## Density of Li16Nb2N8O (R-3) as a function of biaxial strain in the (0001) plane

Question: at which biaxial strain in the (0001) plane does the density of Li16Nb2N8O (R-3) reach 2.738 g/cm³, within 0.005 g/cm³? The answer is obtained from PBE calculations in VASP. Calculations are available only at -1.6, -0.8, 0, +0.8 and +1.6 %.

Run 1: 0 %, result 2.692 g/cm³.

It is known that stretching a crystal usually lowers its density. As the value so far is too low, the search continued with -1.6 %. The result was 2.740 g/cm³.

This satisfies the tolerance for the target value 2.738 g/cm³, and the search ends after two runs.